The aim is to find, among 13 crystals that contain selenium, a crystal with an elastic constant C44 of 23.97 GPa within 0.70 GPa. Candidates are calculated one after another with PW91 in SIESTA.

Earlier calculations give the volume per atom for every candidate, as shown in the table.

```
candidate         volume per atom (Å³)
Cd3TeSeS (P3m1)                 30.574
MgSe (rock salt)                21.237
SnSe (rock salt)                28.470
CaGa2Se4 (I-4)                  27.223
Cd2SeS (P3m1)                   27.370
HgCdSe2 (P3m1)                  29.555
Cd2SeS (P4/mmm)                 22.386
CdSe (rock salt)                23.617
Mg2SeS (R3m)                    25.453
CdSe (wurtzite)                 29.271
ZnSe (wurtzite)                 23.381
PbSe (rock salt)                30.482
Cd2SeS (R3m)                    27.912
```

For crystals that contain selenium, earlier results suggest that the volume per atom and the elastic constant C44 tend to move in opposite directions. Candidates with a larger volume per atom are therefore expected to have a lower elastic constant C44. For Cd2SeS (R3m), the first candidate, the calculated elastic constant C44 is 13.32 GPa. The result lies below the target. The next candidate therefore has a smaller volume per atom: CdSe (rock salt), at 23.617 Å³, which gives 24.40 GPa. This crystal is the one that was looked for, and the search ends here.